Finding the pressure that gives WO3 (ReO3 type) a target band gap

Runs with r2SCAN in VASP 6.6.1 are used to find the pressure at which the band gap of WO3 (ReO3 type) equals 0.947 eV within 0.006 eV. Calculations are available only at the following settings: 0, 5, 10 and 20 GPa.

A first calculation at 0 GPa yields 0.914 eV. The opening run took the outermost setting and fell short of the target. This leaves a single direction open. Moving to 10 GPa gives 0.975 eV. Drawing a straight line through the last two results puts the target near 5.4 GPa. At the nearest setting, 5 GPa, the result is 0.946 eV. The result is close enough to the target of 0.947 eV, and the search stops here.